Workflow record: minimum direct gap of AlH3 (R-3c) controlled by biaxial strain in the (10-10) plane

The question was which biaxial strain in the (10-10) plane gave AlH3 (R-3c) a minimum direct gap of 2.18 eV, within 0.03 eV. It was answered with calculations using LDA in FLEUR. The crystal structures had been relaxed with PBEsol before these calculations. The set of settings at which runs could be made was restricted to -1, 0, +1 and +2 %.

Starting at 0 %, the calculated value was 2.40 eV. Being too high, the first result alone did not indicate which way to move. A second run at -1 % gave 2.55 eV.

From the last two runs, a linear estimate placed the target near +1.5 %. The nearest available setting, +1 %, gave 2.20 eV. This met the tolerance, and no further runs were needed. In total, three runs were made.

Each run from the steps above appears in the table below, listed in the order of execution.

```
strain (%),minimum direct gap (eV)
0,2.40
-1,2.55
1,2.20
```